Biaxial strain in the (0001) plane as a handle on the volume per atom of Au3PdSn (P3m1)

We look for the biaxial strain in the (0001) plane that gives Au3PdSn (P3m1) a volume per atom of 20.111 Å³, within 0.020 Å³, using PBE calculations in GPAW. For this exercise, the available settings are limited to -2.25, -1.5, -0.75 and 0 %.

We start at 0 % and obtain 20.332 Å³.

So far the result is too high, and it is known that stretching a crystal usually gives it more volume. The search therefore continues with -0.75 % and obtains 20.210 Å³.

Next, a linear estimate from the last two runs gives about -1.36 %, so the run is made at -1.5 %. It gives 20.111 Å³.

This result lies within the tolerance, and the search ends here.